Goal: find the share of Se replaced by S at which LiIn2BiSe2 (I-4m2) has a Poisson's ratio of 0.3043, within 0.0002. We use r2SCAN calculations in the unnamed plane-wave code. Values are available at 0, 25, 50, 75 and 100 %. Other settings have no entries.

The first run, at 25 %, gives 0.3040. This is too low. One run does not show which way to go, so a second run is made at 75 %. It gives 0.3086. Since the target lies between the runs at 25 % and 75 %, we try 50 %. The result is 0.3044. The target is met within the tolerance. The search ends after three runs. By interpolation between the runs, the value 0.3043 lies at about 43.8 %.